# Dependence of the maximum atomic spin moment of CrCoAs (P4/nmm) on thickness of a film with (100) faces

For CrCoAs (P4/nmm), the thickness of a film with (100) faces is sought that gives a maximum atomic spin moment of 2.575 μB, with a tolerance of 0.001 μB. All runs use LDA in Quantum ESPRESSO 7.5. Only the settings 3.5, 5.3, 7 and 8.8 Å are available for the calculations.

The first run is made at 5.3 Å and gives 2.535 μB.

With the result below the target and only one point available, a probe at 7 Å follows and yields 2.575 μB.

That lies within the tolerance, and no further runs are needed.